### Which of the crystals that contain magnesium has the wanted shear modulus

The question is which of 10 crystals that contain magnesium has a shear modulus of 13 GPa, within 2 GPa. The shear modulus is calculated with r2SCAN in VASP, one candidate at a time.

Previous calculations provide the volume per atom for all candidates, as follows:

| candidate | structure | volume per atom (Å³) |
|---|---|---|
| MgPbP2 | I-42d | 26.414 |
| Mg4TeS3 | P3m1 | 25.052 |
| Mg2BiSb3O12 | Cmm2 | 11.567 |
| Mg2TeS | R3m | 27.759 |
| MgCdTe2 | P-3m1 | 27.430 |
| MgVS2 | C2/m | 16.855 |
| Mg2SiGeAs4 | I-4 | 23.997 |
| MgSiP2 | I-42d | 20.776 |
| MgTe | zinc blende | 33.706 |
| MgHfO3 | R3m | 13.762 |

For crystals that contain magnesium, earlier results show a lower shear modulus mostly in those with a larger volume per atom. The search follows this. I started with MgVS2. Its shear modulus comes out as 58 GPa. Too high. I moved to a larger volume per atom with Mg2TeS (27.759 Å³), which gives 17 GPa. That is too high, so the next candidate has a larger volume per atom: MgTe, at 33.706 Å³. It gives 14 GPa. That meets the target of 13 GPa, and the search stops after three runs.